I am searching for the biaxial strain in the (0001) plane that brings the band gap of Si3N4 (P6_3/m) to 4.844 eV, within 0.020 eV. Each run is an r2SCAN calculation in the unnamed code. For this, I am restricted to runs at -2.4, -1.6, -0.8 and 0 %.

First setting tried: 0 %. Result: 4.990 eV. My starting point was already at the end of the range, and the result there was too high. That leaves only one direction to go, so the next run was -0.8 %, which gave 4.850 eV. This is within tolerance, so the search ends after two runs.